Picking one of the crystals of space group P-3m1 that contain oxygen by its elastic constant C12

Using PBE in VASP, I went through 12 crystals of space group P-3m1 that contain oxygen one at a time to find one with an elastic constant C12 of 90.5 GPa, allowing 5.0 GPa. I started from the formation energy values that earlier calculations had produced for the candidates:

```
candidate,formation energy (eV/atom)
Gd2O3,-3.4447
LaScAl2O6,-3.1055
Sr2CaO3,-2.7918
BaSr2TiSn2O9,-2.5056
NaAu3O2,-0.2576
Mg2GeO4,-2.2960
CsAu3O2,-0.4546
TlAu3O2,-0.1258
KAu3O2,-0.3907
CsAg3O2,-0.4545
CsLi3O2,-1.4270
LuYO3,-3.5771
```

I relied on a trend seen in earlier results for crystals of space group P-3m1 that contain oxygen: a higher formation energy mostly came with a lower elastic constant C12.

I started with CsAg3O2, which gave 14.5 GPa.

The result fell short, so the next pick was BaSr2TiSn2O9, which has a lower formation energy (-2.5056 eV/atom). That gave 87.8 GPa.

The result was within the tolerance, so the search among the crystals ended here after two runs.